Of 10 sheets that contain tin, I want the one whose band gap is 2.9 eV, within 0.1 eV. Calculations with r2SCAN in VASP are done for one candidate at a time. For each candidate, the table below lists the mean nearest-neighbour distance from earlier calculations.

```
candidate,mean nearest-neighbour distance (Å)
HfSn2Se3S3,2.5872
SrSnI2F2,2.7925
HfSnO3,2.0908
PtSnSeS3,2.4427
TiSnTe4,2.8135
MoSnSe2S2,2.5074
W2SnTeSe2S3,2.4967
HfSn2Se6,2.6938
SnO2,2.0960
Sn2AsPCl2,2.4048
```

For sheets that contain tin, earlier results suggest that a larger mean nearest-neighbour distance mostly goes with a smaller band gap, and the choice of candidates follows this. I start with TiSnTe4, which gives 0.0 eV. Since the value is too low, a smaller mean nearest-neighbour distance is needed. Sn2AsPCl2 has 2.4048 Å and gives 1.9 eV. Below target. The next choice is SnO2, with a smaller mean nearest-neighbour distance of 2.0960 Å, giving 3.4 eV. Summary after three runs: the search found no crystal. With 2.9 eV as the target, the search rule and the results in hand place the wanted mean nearest-neighbour distance between 2.0960 Å and 2.4048 Å, and no remaining candidate has a value there. The closest result was 3.4 eV, for SnO2.